Using PBEsol in VASP 6.6.1, I looked for the biaxial strain in the (0001) plane at which the volume per atom of Sc (R-3m) equals 23.923 Å³ to within 0.050 Å³. I could only run the calculations at -1, 0, +1 and +2 %, so the answer has to come from those settings.

My first run, at 0 %, gives 23.580 Å³. So far the value was too low. It is well established that stretching a crystal usually gives it more volume, so the next setting to try was +2 %, and it gave 24.255 Å³. By a straight line through the last two points, the target should lie around +1.0 %. At +1 %, the nearest setting, the result is 23.923 Å³. Since this is within the tolerance, there was no need for another run.